The aim is to find the biaxial strain in the (0001) plane at which TaP (WC type) has a minimum optical phonon frequency of 324.5 cm⁻¹, to within 0.6 cm⁻¹. Calculations use r2SCAN in VASP. Runs are possible only at -1.2, 0, +1.2 and +2.4 %.

A first calculation at +1.2 % yields 317.3 cm⁻¹. The value is below the target. To find the direction, we run at 0 % and get 321.4 cm⁻¹.

Drawing a straight line through the last two results gives about -0.9 %. At -1.2 %, the nearest setting, the result is 324.6 cm⁻¹. The value 324.6 cm⁻¹ at -1.2 % meets the target of 324.5 cm⁻¹. This took three runs.